# Search among films that contain phosphorus for a specified work function

To find which of 8 films that contain phosphorus reaches a work function of 5.3 eV (within 0.1 eV), candidates were run one by one with PBEsol in VASP 6.6.1. For each candidate, the mean nearest-neighbour distance is already known from earlier calculations:

\begin{tabular}{lrrr}
\hline
candidate & crystal structure & film & mean nearest-neighbour distance (Å) \\
\hline
ZrMoP2(010) & Imm2 & 6.8 Å & 2.4871 \\
Ga3SbAsP(010) & Imm2 & 6.1 Å & 2.4353 \\
TiMoP2(010) & Imm2 & 4.9 Å & 2.3796 \\
PtP2(001) & Pa-3 & 8.5 Å & 2.2361 \\
TaP4(001) & C2/c & 8.3 Å & 2.2382 \\
EuZn2AsP(11-20) & P3m1 & 8.2 Å & 2.5002 \\
BaCu2AsP(100) & I4mm & 4.1 Å & 2.4401 \\
LuScPCl(11-20) & R3m & 7.6 Å & 2.5810 \\
\hline
\end{tabular}

For films that contain phosphorus, earlier results link a larger mean nearest-neighbour distance to a smaller work function in most cases. The choice of candidates follows that trend.

A first calculation for TaP4(001) returns 5.0 eV. That is too low, so a crystal with a smaller mean nearest-neighbour distance is next: PtP2(001), with a mean nearest-neighbour distance of 2.2361 Å. It gives 5.3 eV. Since this crystal fits, the search stops after two runs.